Finding the biaxial strain in the (0001) plane that gives BeCdSeS (P3m1) a chosen mean nearest-neighbour distance

My aim was to find the biaxial strain in the (0001) plane for which the mean nearest-neighbour distance of BeCdSeS (P3m1) comes to 2.2853 Å with an accuracy of 0.0010 Å. I did this with PBEsol in GPAW. My calculations are limited to the settings -3.6, -2.4, -1.2 and 0 %.

For a starting point I chose −3.6 %. This gave 2.2629 Å.

Because stretching a crystal usually moves its atoms apart, and my value was too low, I tried −2.4 % next and obtained 2.2703 Å.

I drew a straight line through my last two results, which crosses the target near 0.0 %. The nearest setting available was 0 %, giving 2.2846 Å.

Because this result is within the tolerance of the target, I did not need any further runs.